# Finding the biaxial strain in the (0001) plane that gives Al2SbP (R3m) the wanted mean nearest-neighbour distance

We searched for the biaxial strain in the (0001) plane that brings the mean nearest-neighbour distance of Al2SbP (R3m) to 2.4227 Å within 0.0008 Å, calculating each setting with LDA in CP2K 2026.2. Calculations are available only at -1, -0.5, 0, +0.5 and +1 %, so the answer is limited to these settings.

The search began at 0 %, where the value is 2.4291 Å. The value so far is too high, and since stretching a crystal usually moves its atoms apart, the next run moved to -1 %, which gave 2.4208 Å. Since the results at -1 % and 0 % bracket the target, the next run was at -0.5 %, in between. It gives 2.4250 Å. Between the neighbouring settings -1 % and -0.5 % the result crosses the target of 2.4227 Å, but neither lies within the tolerance, so no available setting fits. Of the two, -1 % comes closest with 2.4208 Å, and a linear estimate puts the target at about -0.77 %.